The aim is to identify which of 11 crystals that contain carbon has a Young's modulus of 561.9 GPa, to within 10.0 GPa. The Young's modulus is calculated with PET-OMat-S in UPET 0.3.1, one candidate at a time.

Previous calculations have established the volume per atom of each candidate. The table below presents these values.

| candidate | volume per atom (Å³) |
|---|---|
| Zr2Hf4C5N (Cm) | 12.572 |
| Fe2TeC (Pmc2_1) | 12.870 |
| ZrHfAl3C4 (P-6m2) | 11.980 |
| Si5Ge5C2 (P3m1) | 18.356 |
| ZrHfC (Pmn2_1) | 16.806 |
| Ti2CrC2N (I4mm) | 9.562 |
| MgSb2C2 (P-3m1) | 18.891 |
| SiGe3C (Cm) | 17.767 |
| SiC3 (P-4m2) | 8.100 |
| Ta2NbCN2 (Amm2) | 11.773 |
| Si4SnC (Cm) | 19.777 |

For crystals that contain carbon, previous results suggest that the volume per atom and the Young's modulus tend to move in opposite directions: those with a larger volume per atom mostly have a lower Young's modulus. This serves as a guide in the present search. For Fe2TeC, the first crystal considered, the Young's modulus comes out as 138.6 GPa. This value is too low, so a crystal with a smaller volume per atom is considered next: SiC3, whose volume per atom is 8.100 Å³. It gives 556.7 GPa. As this value is within the tolerance of the target, the search is concluded, and this crystal is the one sought.